At which pressure does the lattice parameter c of Lu (hcp) reach 5.317 Å, within 0.003 Å? This is answered here by calculations with PBEsol in GPAW 26.7.0. For reference, the available settings are 0, 0.5, 1 and 1.5 GPa, and no others.

The first run, at 0 GPa, gives 5.351 Å. A value that is too high calls for a change of setting, and pressure usually shortens the lattice parameters. The next choice is 1 GPa, with a result of 5.316 Å. This lies within the tolerance, so the search ends after two runs.